**Finding a chosen band gap among crystals that contain lutetium**

Using VASP 6.6.1 with rSCAN, candidates among 10 crystals that contain lutetium are calculated one by one until one has a band gap of 2.85 eV, within 0.20 eV. All calculations start from structures relaxed with PBEsol.

The mean atomic mass, already known, is listed for each candidate:

```
candidate	mean atomic mass (u)
LuPt5 (P6/mmm)	192
LuSbP (C2)	109
LuVO4 (I4_1/a)	48
Lu2S3 (R-3c)	89
LaLuO3 (P2_1/m)	72
LuTiRu2 (Heusler)	106
LuYAl2O6 (Fm-3m)	41
LuBiSb (C2)	169
La5LuO9 (R3)	68
LuPtSn2 (P4/mmm)	152
```

Guide for the choice: in earlier results for crystals that contain lutetium, a higher mean atomic mass mostly comes with a smaller band gap.

Beginning with LuTiRu2 gives 0.00 eV.

The result lies below the target. The next candidate therefore has a lower mean atomic mass: LuYAl2O6, at 41 u, which gives 3.53 eV.

A straight line through the last two results puts the target at a mean atomic mass of about 54 u. Nearest among those left is LuVO4 (48 u), which gives 2.87 eV.

Close enough to 2.85 eV, so this crystal is the answer. Stopped after three runs.